## Selecting, from crystals of two elements, a crystal of given mean nearest-neighbour distance

This section searches 11 crystals of two elements for one whose mean nearest-neighbour distance equals 2.070 Å, allowing a deviation of 0.040 Å. Each candidate is calculated separately in VASP with PBE.

For all candidates, the mean atomic mass is known in advance and is given below.

```
candidate     structure  mean atomic mass (u)
RbW3              Fm-3m                159.25
AlSb               R-3m                 74.37
Ga3O4             Fd-3m                 39.02
TaAl5            P6_322                 52.64
SnC         zinc blende                 65.36
PbTe          rock salt                167.40
V2Ni       antifluorite                 53.53
TaRu3          P6_3/mmc                121.04
Al3In            I4/mmm                 48.94
Mo3Sb2             R-3m                106.27
ZrH2           I4_1/amd                 31.08
```

As earlier results for crystals of two elements show, those with a higher mean atomic mass mostly have a larger mean nearest-neighbour distance as well, and this relationship informs the order in which candidates are examined.

The calculation for TaAl5, taken first, gives 2.802 Å. To lower the result, a candidate with a lower mean atomic mass is selected, namely ZrH2 (31.08 u). It yields 1.975 Å. Drawing a straight line through the two most recent results, the target corresponds to a mean atomic mass of roughly 33.56 u. Among the candidates left, Ga3O4, with 39.02 u, lies closest, and its calculation gives 2.053 Å. The deviation from the target lies within the tolerance. This crystal is accordingly the one sought, found after three runs.